### Searching crystals that contain magnesium for a wanted value of formation energy

The exercise asked which of 11 crystals that contain magnesium had a formation energy of −1.1823 eV/atom, within 0.0800 eV/atom. The formation energy was calculated with PBEsol in VASP, one candidate at a time. We already had the mean atomic mass for all candidates, as shown in the table.

```
candidate,structure,mean atomic mass (u)
MgCdW2O8,P2,53
Mg3Zn6Cd3Se8S4,Cm,65
MgRu2,cubic Laves,75
MgAl2Cu,Cmcm,35
Mg2GeSnO6,R3,34
CaMgCr4O8,F-43m,29
CaMgO4,P2_1/c,21
MgTi2CdO6,R3,33
Mg2ZnGeS4,P4mm,39
MgSnAs2,R3m,73
MgAlSe2I,P2/m,67
```

The choice was guided by earlier results for crystals that contain magnesium: among them, a higher mean atomic mass mostly came with a higher formation energy. The first candidate was MgTi2CdO6, whose formation energy came out as −2.6840 eV/atom. Since the value was below the target, the search moved to a higher mean atomic mass with Mg3Zn6Cd3Se8S4, at 65 u, which gave −0.7956 eV/atom. Treating the last two results as lying on a straight line suggested a mean atomic mass of about 58 u, so MgCdW2O8, with 53 u, was calculated next, yielding −2.2031 eV/atom. After three runs, the search was stopped. The results gathered and the guiding rule placed the mean atomic mass of the wanted crystal between 53 u and 65 u, but no remaining candidate had a value there. Of the crystals computed, Mg3Zn6Cd3Se8S4 came closest, with −0.7956 eV/atom.